Question: at which biaxial strain in the (100) plane does the density of Al3B5N8 (C2) reach 2.850 g/cm³, within 0.006 g/cm³? Calculations with rev-vdW-DF2 in VASP 6.6.1 answer it. Runs are possible only at the following settings: -1.5, 0, +1.5 and +3 %.

Starting at 0 %, the result is 2.927 g/cm³. +3 % is chosen next, because the value is too high and stretching a crystal usually lowers its density. It gives 2.852 g/cm³. This lies within the tolerance of the target, so no further run is needed. Total: two runs.